Picking a crystal by density from among crystals with the wurtzite structure

Which of these 11 crystals with the wurtzite structure has a density of 3.09 g/cm³? We accept anything within 0.10 g/cm³ and check candidates one by one with HISS calculations in the unnamed plane-wave code.

The table below gives the mean atomic mass of each candidate, which we know in advance.

```
candidate  mean atomic mass (u)
GaAs                         72
BN                           12
MnO                          35
GaN                          42
MgS                          28
CdSe                         96
HgSe                        140
ZnS                          49
BAs                          43
BP                           21
CdO                          64
```

We can use a trend from earlier results: among crystals with the wurtzite structure, the mean atomic mass and the density mostly rise together. So when the density should be higher, we pick a candidate whose mean atomic mass is higher. Starting with GaAs, the density is 5.35 g/cm³. The result exceeds the target. The next choice, BP, has a lower mean atomic mass of 21 u and gives 3.03 g/cm³. That matches the target of 3.09 g/cm³, and we can stop after two runs.